The density of LaYAl2O6 (R32) should come to 6.02 g/cm³, within 0.01 g/cm³. I search over the biaxial strain in the (10-10) plane, with r2SCAN in the unnamed plane-wave code. Runs are possible at -0.75, 0, +0.75 and +1.5 % only.

Starting point 0 %. Result: 5.95 g/cm³. Current result: too low. Because stretching a crystal usually lowers its density, the next setting is −0.75 %. It gives 6.02 g/cm³. This result is within the tolerance, so no further runs are needed.